Our aim is a crystal with a formation energy of -0.687 eV/atom, within 0.070 eV/atom, among 9 crystals that contain palladium. We calculate candidates one after the other with PBE+U in VASP 6.6.1. Earlier calculations provide the volume per atom of each candidate, listed below.

```
candidate	structure	volume per atom (Å³)
GdAl3Pd	Cmmm	20.37
GdPd6As4	P-6m2	17.37
Eu4Cu4Pd8C	P4/mmm	17.72
GdGa2Pd3	P6/mmm	18.40
Eu4PdGe12	I4/mmm	21.22
BaGd2PdO5	P4/mbm	14.64
Gd5In4Pd2	Pbam	25.45
Eu4Ga12Pd	Im-3m	20.87
ZnCr4PdO8	F-43m	11.30
```

The search relies on earlier results for crystals that contain palladium, in which a larger volume per atom mostly comes with a higher formation energy.

The search begins with Eu4PdGe12. Its formation energy is -0.341 eV/atom. We are above the target and move to a smaller volume per atom: GdAl3Pd, at 20.37 Å³, yields -0.509 eV/atom. A linear estimate from the last two results suggests a volume per atom of roughly 19.47 Å³. The closest remaining candidate is GdGa2Pd3, with 18.40 Å³, whose calculation yielded -0.735 eV/atom. This crystal meets the criterion, and the search closes.